Search for the pressure at which AsI3 (R-3) reaches a set lattice parameter a

The question is at which pressure the lattice parameter a of AsI3 (R-3) reaches 6.84 Å, within 0.02 Å. I answer it with r2SCAN+D3(BJ) calculations in GPAW 26.7.0. I can run the calculations only at the following settings: 0, 1, 2 and 4 GPa.

I start at 2 GPa. The result is 6.95 Å. The last run left the value too high. Given that pressure usually shortens the lattice parameters, the next setting should be 4 GPa. With it I get 6.83 Å. That meets the target of 6.84 Å within the tolerance, and the search ends after two runs.